### ZrTiO4 (I-4m2): choosing the strain along [001] under uniaxial stress to obtain a given volume per atom

For ZrTiO4 (I-4m2), the aim is a volume per atom of 13.270 Å³, within 0.010 Å³, and the quantity to be varied is the strain along [001] under uniaxial stress. The calculations were carried out at the PBE level in VASP. Calculations are, however, available only at -3, -1.5, 0, +1.5 and +3 %, so the answer must be drawn from these settings alone.

We begin at 0 %, which gives 13.137 Å³. It is known that stretching a crystal usually gives it more volume. As the result obtained so far is too low, the search moves accordingly to +3 %, where the value is 13.273 Å³.

As this is within the tolerance of the target, the search is complete, having required two runs in all. The runs, interpolated, suggest that 13.270 Å³ itself corresponds to approximately +2.93 %.